We go through 14 crystals of four elements one at a time, computing the longitudinal speed of sound with PET-OMAD-S in UPET 0.3.1, until one lands within 0.1 km/s of 3.4 km/s. For guidance we list the known mean atomic mass of each candidate:

```
candidate   structure  mean atomic mass (u)
LiMgPdSn        F-43m                 64.09
Y3ScPt4Sb4      P-43m                131.59
Al2In6AsP7       P3m1                 64.66
Ga2In2Sb3P       Cmm2                 95.67
Ga3In2AsN6       P3m1                 49.81
AlInTl2Se4      I-42m                108.31
Ga2InBAs4          Pm                 70.60
Li2GaInTe4        I-4                 88.60
MgZnCd2S4        P3m1                 55.34
Al5BPN5          P3m1                 20.56
MgSnPbSe3        P3m1                 97.85
SnPbPCl          P2/m                 98.08
Cs2InAgBr6      Fm-3m                 96.79
GeSn4PbSe6       C2/m                102.37
```

Within crystals of four elements, earlier results show that a higher mean atomic mass mostly means a lower longitudinal speed of sound. The search relies on this rule for these crystals only.

First candidate: AlInTl2Se4. Its longitudinal speed of sound comes out at 2.7 km/s. Too low. We pick MgSnPbSe3 with a lower mean atomic mass of 97.85 u and obtain 3.6 km/s. We fit a straight line to the last two results and find a mean atomic mass of about 100.17 u. Among the rest, SnPbPCl (98.08 u) is nearest. It gives 3.4 km/s. That settles it. This crystal is the one sought, found after three runs.